# A screen of crystals that contain lanthanum for a target elastic constant C11

The question is which of 17 crystals that contain lanthanum has an elastic constant C11 of 249 GPa, within 9 GPa. The elastic constant C11 is calculated for one candidate at a time with PET-OMat-S in UPET 0.3.1. The mean nearest-neighbour distance of every candidate is known from earlier calculations. It is listed below.

```
candidate   structure  mean nearest-neighbour distance (Å)
LaTi2PbO6         R32                                 2.11
La2AlRuO6         R-3                                 2.03
LaLuH6           R-3m                                 2.21
LaBC             I4mm                                 1.81
LaPb2BiO6         R-3                                 2.27
LaCoNiGe2       I-4m2                                 2.55
LaNdBi2          R-3m                                 3.29
LaCdIr          P-62m                                 2.94
LaH2         fluorite                                 2.45
LaCeB8C4       I4/mmm                                 1.77
LaAg2          P6/mmm                                 2.99
La2AlGaO6      P4/mmm                                 2.07
La2ZnRh        P4/mmm                                 3.15
LaAuSb2        P4/nmm                                 3.06
LaSc2FeO6          R3                                 2.10
La2CoCuSb4      P-4m2                                 2.92
La2FeCoO6       Fm-3m                                 2.08
```

Among crystals that contain lanthanum, a larger mean nearest-neighbour distance mostly goes with a lower elastic constant C11. This rule comes from earlier results. It is used to pick the next candidate.

Candidate one is LaAuSb2. The calculated value is 98 GPa. The result falls short. Next comes LaLuH6, with a smaller mean nearest-neighbour distance of 2.21 Å. The calculation gives 170 GPa. A result that is too low calls for a smaller mean nearest-neighbour distance. The candidate LaCeB8C4 has 1.77 Å. It yields 308 GPa. The last two results, joined by a straight line, suggest a mean nearest-neighbour distance of about 1.96 Å. Among those left, La2AlRuO6 (2.03 Å) is closest, and it gives 276 GPa. The target is lower. Hence LaTi2PbO6 is tried, whose mean nearest-neighbour distance is larger at 2.11 Å. Its value is 249 GPa. This crystal is the one that was looked for.